### Finding the pressure at which IrO2 (rutile) reaches a given elastic constant C13

At what pressure does the elastic constant C13 of IrO2 (rutile) reach 245 GPa, to within 2 GPa? We answer this with calculations using PET-OMAD-S in UPET 0.3.1. The setting cannot be varied freely here, because results can be obtained at 0, 3, 6, 9 and 12 GPa and at no other values.

We begin at 3 GPa and obtain 214 GPa.

Because the value is too low and one point fixes no direction, we take a second point at 6 GPa, where we find 224 GPa.

From a linear estimate through the last two runs, the target should lie near 12.3 GPa. The closest setting on offer is 12 GPa, which gives 246 GPa.

This is within the tolerance of the target, so the search ends here.